Finding the share of O replaced by P that gives BaSrTi2O6 (Amm2) a desired distance to the site's neighbours

This section seeks the share of O replaced by P at which BaSrTi2O6 (Amm2) attains a distance to the site's neighbours of 2.0391 Å, to within 0.0300 Å, using PBE as implemented in VASP. Calculations are available only at 0, 4.17, 8.33 and 16.67 %, so the answer can be given only in terms of these settings.

The first setting tried is 16.67 %, which gives 2.5567 Å. The opening run used a setting at the limit of the range, and its value turned out to be too high. This left only one side of the range open, so the search moved on to 4.17 %, where the value was 2.3930 Å. Continuing in the same direction, since the last step did not go far enough, the next run at 0 % gives 2.0281 Å. The result is thus within the tolerance, which concludes the search after three runs.